Our task is to find, among 11 films that contain chlorine, a crystal with an electron affinity of 3.215 eV, within 0.080 eV. Each candidate is calculated in turn with HSE06@PBE, using GPAW. All crystal structures had first been relaxed with r2SCAN, and the calculations were then carried out on those structures. The following table summarises the band gap for all candidates, as obtained in earlier calculations.

<table>
<tr><th>candidate</th><th>crystal structure</th><th>film</th><th>band gap (eV)</th></tr>
<tr><td>CsGeBr2Cl(010)</td><td>Cm</td><td>8.0 Å</td><td>3.96</td></tr>
<tr><td>ZrBN2Cl(100)</td><td>I-4m2</td><td>7.8 Å</td><td>3.90</td></tr>
<tr><td>NaAgCl2(001)</td><td>–</td><td>11 Å, Na at the surface</td><td>3.24</td></tr>
<tr><td>NaCl(001)</td><td>rock salt</td><td>14.0 Å</td><td>6.40</td></tr>
<tr><td>Si2Ge2Cl(0001)</td><td>–</td><td>13 Å, H-capped, Cl at the surface</td><td>1.12</td></tr>
<tr><td>LiCl(110)</td><td>rock salt</td><td>8.9 Å</td><td>6.26</td></tr>
<tr><td>InCl(001)</td><td>Cmcm</td><td>20.3 Å</td><td>2.08</td></tr>
<tr><td>Rb2TeCl6(111)</td><td>Fm-3m</td><td>18.3 Å</td><td>3.39</td></tr>
<tr><td>CsTlICl(110)</td><td>P4mm</td><td>3.4 Å</td><td>3.59</td></tr>
<tr><td>Mg2PCl(11-20)</td><td>P-6m2</td><td>13.4 Å</td><td>2.33</td></tr>
<tr><td>K5Br2Cl3(100)</td><td>C2/m</td><td>19.9 Å</td><td>5.08</td></tr>
</table>

For films that contain chlorine, earlier results suggest that the band gap and the electron affinity tend to move in opposite directions: a larger band gap mostly comes with a smaller electron affinity. This helps us choose among the candidates. The first candidate is CsGeBr2Cl(010), and the calculation gives an electron affinity of 2.491 eV. To raise the result, a candidate with a smaller band gap is selected: NaAgCl2(001) (3.24 eV), giving 2.692 eV. A linear estimate from the last two results places the target near a band gap of 1.37 eV. Among those left, Si2Ge2Cl(0001) comes closest with 1.12 eV, and the calculation gives 5.109 eV. The straight line through the two most recent results reaches the target at a band gap of about 2.78 eV. Choosing the nearest remaining crystal, Mg2PCl(11-20) with 2.33 eV, we find 3.117 eV. If we draw a straight line through the last two results, the target falls at a band gap of roughly 2.27 eV. The closest remaining candidate is InCl(001), at 2.08 eV, which yields 3.152 eV. That falls within the tolerance, so the search ends here with this crystal after five runs.